Selecting from crystals that contain molybdenum by density

Which of 13 crystals that contain molybdenum has a density of 6.7 g/cm³, within 0.2 g/cm³? We calculate the density one candidate at a time with PBE in VASP. Each candidate's mean atomic mass is available beforehand:

| candidate | structure | mean atomic mass (u) |
|---|---|---|
| La2MoO6 | I-42m | 52.20 |
| CrMo5N6 | P-3m1 | 51.32 |
| Ti2MoN3 | Immm | 38.95 |
| TaWMo2Si8 | I-4m2 | 65.11 |
| Ta2Nb2MoC5 | Imm2 | 70.37 |
| ZrPd6Mo | Pmm2 | 103.21 |
| Mo2C | Pbcn | 67.97 |
| NbW2MoC4 | Pmm2 | 75.57 |
| NiMoSiGe | P2_1/m | 63.84 |
| WMo4As3P2 | Cm | 85.44 |
| Al2Mo2CN3 | P3m1 | 37.49 |
| NiAg2PtMo4 | Pmm2 | 106.66 |
| MoTeBr2N2 | P-6m2 | 68.56 |

For crystals that contain molybdenum, earlier results link a higher mean atomic mass mostly to a higher density. This guides the selection.

The calculation begins with Ta2Nb2MoC5 and yields 10.5 g/cm³. The result exceeds the target. Next is Al2Mo2CN3, with a lower mean atomic mass of 37.49 u, which yields 6.4 g/cm³. From a straight line through the last two points, the target lies at a mean atomic mass near 39.90 u. We calculate Ti2MoN3 (38.95 u) and obtain 6.6 g/cm³. With this result, the crystal matching 6.7 g/cm³ is found.